Finding the biaxial strain in the (0001) plane that gives Zn5Se4S (R3m) a desired mean nearest-neighbour distance

We ask at which biaxial strain in the (0001) plane the mean nearest-neighbour distance of Zn5Se4S (R3m) reaches 2.413 Å, within 0.001 Å, and answer this with PET-MAD-S 1.6+D3(BJ) calculations in UPET 0.3.1. Runs are available at -0.5, 0, +0.5 and +1 % and at no other settings.

Beginning at 0 %, we find 2.401 Å. The value so far is too low. Since stretching a crystal usually moves its atoms apart, the next run moved to +0.5 %, which gave 2.407 Å. The linear estimate based on the last two runs is about +1.00 %. Running at +1 %, the nearest setting on offer, gives 2.413 Å. The result falls within the tolerance, so this setting is the one we keep.